For ScSbTeSe2 (R3m), we search for the share of Sb replaced by As that brings the volume per atom to 25.51 Å³, accepting any result within 0.10 Å³. All runs use LDA in CP2K. Runs are available at 0, 25, 50, 75 and 100 % and at no other settings.

At 0 %, the starting point, the calculation yields 25.71 Å³. With the first run at a limit of the range and its value too high, the remaining choices all lie on one side. The run at 50 % yields 24.65 Å³.

The target lies between the results at 0 % and 50 %, so the next run is at 25 %, between them. It gives 25.20 Å³. The target of 25.51 Å³ is bracketed by the results of the adjacent settings 0 % and 25 %, and neither result lies within the tolerance. This ends the search without a match. The best available is 0 %, with 25.71 Å³, while a straight line between the two results gives about 10 % as the setting that would reach the target.